Tuning the mean nearest-neighbour distance of ScZrNi3Ru3 (P-4m2) by pressure

To find the pressure at which the mean nearest-neighbour distance of ScZrNi3Ru3 (P-4m2) comes to 2.655 Å within 0.002 Å, we ran PET-MAD-S 1.6 calculations in UPET 0.3.1. Calculations could be set up at 0, 2.5, 5 and 7.5 GPa and at no other settings.

At 0 GPa, the first calculation gave 2.669 Å.

Because pressure usually brings the atoms closer together and the last result was too high, the next setting followed directly: 2.5 GPa. Its run gave 2.656 Å. That result met the target of 2.655 Å, and no further runs were made.